Goal: an elastic constant C11 of 213 GPa, within 5 GPa, among 9 crystals of space group P312. Candidates are run singly with PET-OMAD-S in UPET 0.3.1. The formation energy of each candidate is known from earlier calculations and is listed below.

| candidate | formation energy (eV/atom) |
|---|---|
| V6BiN2 | -0.2545 |
| V6PN2 | -0.8129 |
| V6SbN2 | -0.3708 |
| TaAl7Rh3W | -0.3816 |
| Ta6CN2 | -0.9586 |
| Al10WMo | -0.1853 |
| NbAl7Rh3W | -0.3966 |
| TiAl7Rh3W | -0.4273 |
| V6AsN2 | -0.6252 |

Earlier results for crystals of space group P312 show that those with a higher formation energy mostly have a lower elastic constant C11. This guides the choice of the next candidate.

V6PN2 is calculated first and gives 327 GPa.

To bring the value down, TiAl7Rh3W (formation energy -0.4273 eV/atom, so higher) is tried: 227 GPa.

Estimating linearly, the target corresponds to a formation energy of about -0.3733 eV/atom. V6SbN2, at -0.3708 eV/atom, is run next and gives 209 GPa.

Search complete: V6SbN2, with 209 GPa, after three runs.